Among 11 point defects in crystals that contain indium, the one sought has a maximum gap near the Fermi level of 0.85 eV, allowing 0.04 eV. Its maximum gap near the Fermi level is obtained candidate by candidate with PBE in SIESTA. From earlier calculations, the distance to the site's neighbours of every candidate is already known:

| candidate | crystal structure | defect | mean distance to neighbours (Å) |
|---|---|---|---|
| InHF2 | P4/mmm | Ti-doped, cell of 32 atoms | 1.86 |
| ScGa2InO6 | R3 | 25% Sn | 2.25 |
| ZnIn2O4 | spinel | 25% Ge | 2.08 |
| Sc4Al2InN7 | R3m | 4.76% O | 2.28 |
| GaInSeS | – | As-doped, sheet, cell of 36 atoms | 2.51 |
| Sc4AlInN6 | Cm | 12.5% Cd | 2.37 |
| Ga2In5P7 | Imm2 | Sn-doped, cell of 28 atoms | 2.63 |
| GaIn3P4 | Amm2 | 6.25% Se | 2.73 |
| In5AsP4 | I-4m2 | 20% Cd | 2.60 |
| ScInN2 | R-3m | 25% Ti, +1.6% biaxial strain in the (0001) plane | 2.24 |
| InGaZnO4 | R3m | F-doped, cell of 28 atoms | 2.20 |

Within point defects in crystals that contain indium, earlier results link a larger distance to the site's neighbours to a smaller maximum gap near the Fermi level in most cases, which guides the choice of candidates.

The first candidate is ScInN2 with 25% Ti, with a maximum gap near the Fermi level of 0.92 eV. With the result too high, ScGa2InO6 with 25% Sn is chosen for its larger distance to the site's neighbours of 2.25 Å. It returns 1.66 eV. Against expectation, the result for ScGa2InO6 with 25% Sn moves away from the target, so distance to the site's neighbours is not the only influence. With the result too high, GaIn3P4 with 6.25% Se is chosen for its larger distance to the site's neighbours of 2.73 Å. It returns 0.31 eV. On a straight line through the previous two results, the target falls at a distance to the site's neighbours of about 2.54 Å. Next is As-doped GaInSeS (2.51 Å), giving 0.88 eV. With this result, the crystal sought has been found, and the search stops after four runs.